**Finding the biaxial strain in the (010) plane at which SiGe5N8 (Pm) reaches a target mean nearest-neighbour distance**

Goal: find the biaxial strain in the (010) plane that gives SiGe5N8 (Pm) a mean nearest-neighbour distance of 1.8103 Å, to within 0.0008 Å. Method: r2SCAN in VASP. The setting is limited to a fixed set. It can take -0.75, 0, +0.75 and +1.5 %, and nothing in between.

We start at 0 %. The result is 1.8045 Å. The value so far is too low. Since stretching a crystal usually moves its atoms apart, the next setting is +1.5 %. It gives 1.8157 Å. The last two runs define a straight line. It meets the target at roughly +0.78 %. At +0.75 %, the nearest setting, we get 1.8103 Å. The tolerance is met, and no further run is needed.